Determination of the pressure yielding a specified band gap for ZrHfGe2O8 (I-4)

For ZrHfGe2O8 (I-4), the pressure that brings the band gap to 3.90 eV within 0.01 eV was sought through calculations with PBE in GPAW. Only the values 0, 2.5, 5 and 10 GPa can be sampled in the calculations.

Initially, a value of 3.83 eV was obtained at 0 GPa. Since the first run, at the outermost setting, gave too low a value, only one direction was left open. Accordingly, 5 GPa was examined next, and 3.95 eV was obtained. A linear estimate from the last two runs places the target near 2.9 GPa. The run was made at 2.5 GPa, the closest setting available, and gave 3.90 eV. With this, the target was reached to within the tolerance after three runs in total.